At which pressure does the density of ZrB2 (P6/mmm) reach 6.39 g/cm³, within 0.07 g/cm³? This question is answered by calculations with PBE in the unnamed plane-wave code. Each run must use one of the following settings: -2, -1, 0, 3, 7, 15, 50, 75 and 100 GPa.

A first calculation is made at 0 GPa. The result is 6.07 g/cm³. It is known that pressure raises the density. With the present value too low, the search therefore continues with 3 GPa, and the result is 6.15 g/cm³. A linear estimate from the last two runs places the target near 12.0 GPa. We therefore run at 15 GPa, the closest setting available, and obtain 6.43 g/cm³. With this value the target of 6.39 g/cm³ is met within the tolerance, and the search is finished.

The following table records each of the preceding runs, arranged in the order in which they were made.

\begin{tabular}{lr}
\hline
pressure (GPa) & density (g/cm³) \\
\hline
0 & 6.07 \\
3 & 6.15 \\
15 & 6.43 \\
\hline
\end{tabular}